Matching a target substitution energy within silicon-doped crystals

One at a time, candidates from 12 silicon-doped crystals are calculated with r2SCAN+D3(BJ) in the unnamed plane-wave code, until one shows a substitution energy of 3.10 eV within 0.20 eV. For each candidate, the change in volume per atom is already known from earlier calculations:

| candidate | crystal structure | defect | change in volume (%) |
|---|---|---|---|
| Y2CS | R-3m | Si-doped, cell of 28 atoms | 3.25 |
| GaInAs2 | R3m | Si-doped, cell of 28 atoms | 0.40 |
| AlInO3 | P6_3/mmc | Si-doped, cell of 30 atoms | 0.72 |
| Al5As2P3 | I-4m2 | Si-doped, cell of 50 atoms | −0.64 |
| YN | rock salt | Si-doped, cell of 54 atoms | 2.27 |
| AsPO4 | Pnma | Si-doped, cell of 48 atoms | 1.22 |
| Ti8C5 | R-3m | Si-doped, cell of 26 atoms | 3.70 |
| GaB5As6 | Cm | Si-doped, cell of 36 atoms | −0.69 |
| GeS2 | P4_2/nmc | Si-doped, cell of 24 atoms | −0.71 |
| GaIn3Se3S | P3m1 | Si-doped, cell of 32 atoms | 0.01 |
| GaAgBrN | R3m | Si-doped, cell of 28 atoms | −0.49 |
| Al3B2AsP4 | R3m | Si-doped, cell of 40 atoms | −0.18 |

In earlier results for silicon-doped crystals, change in volume per atom and substitution energy have mostly risen together, a larger change in volume per atom going with a higher substitution energy. This helps decide which candidate to try.

First, Si-doped GeS2 is calculated. Its substitution energy is −0.97 eV. That is too low, so a crystal with a larger change in volume per atom comes next: Si-doped YN, whose change in volume per atom is 2.27 %. It gives 6.57 eV. Joining the last two results with a straight line points to a change in volume per atom of roughly 0.90 %. Of those left, Si-doped AlInO3, at 0.72 %, is nearest. It gives 3.20 eV. With this result the target is met, and the search among the crystals is complete.